### Tuning the band gap of Na2WSnO6 (R-3) through the biaxial strain in the (0001) plane

The aim of this part of the work was to locate the biaxial strain in the (0001) plane for which the band gap of Na2WSnO6 (R-3) equals 2.801 eV within a tolerance of 0.010 eV. The calculations were carried out with PBE in CP2K. The crystal structures used in these calculations had been relaxed beforehand with PBEsol. Since runs are possible only at -1.5, -0.75, 0, +0.75 and +1.5 %, the answer is restricted to these values.

An initial calculation at -0.75 % yields 2.857 eV. With the value above the target and only one run available, we probed the dependence with a calculation at +0.75 %, which gives 2.736 eV.

The straight line defined by the last two results crosses the target at approximately -0.06 %, so the next run was made at 0 %, the nearest available setting. It yields 2.798 eV. This is close enough to the target of 2.801 eV to fall within the tolerance, which ended the search.

The following table reports each of these runs in turn, following the order in which they were performed.

```
strain (%)	band gap (eV)
-0.75	2.857
0.75	2.736
0	2.798
```